Among 11 crystals of space group R3, I searched for one with a band gap of 3.846 eV, to within 0.100 eV, calculating candidates one by one with WC in SIESTA.

Below is the formation energy of each candidate, taken from earlier calculations.

\begin{tabular}{lr}
\hline
candidate & formation energy (eV/atom) \\
\hline
ZnCdGe2O6 & -1.657 \\
Sc2AlInO6 & -2.990 \\
Ag6AsPO6 & -0.665 \\
NaLiTa2O6 & -2.857 \\
HfZn2SiO6 & -2.473 \\
Pt4Pb7Sb & -0.087 \\
TiZn2PbO6 & -1.915 \\
La5ScO9 & -3.560 \\
ScAlGaInSe6 & -0.874 \\
Al3GaS6 & -1.125 \\
La5AlO9 & -3.429 \\
\hline
\end{tabular}

I rely on a trend seen in earlier results for crystals of space group R3: those with a higher formation energy mostly have a smaller band gap.

Starting with ScAlGaInSe6, I obtain a band gap of 0.813 eV.

Too low, so I move to a lower formation energy and pick La5AlO9 (−3.429 eV/atom). The result is 3.804 eV.

I stopped here, since this crystal fits the target of 3.846 eV.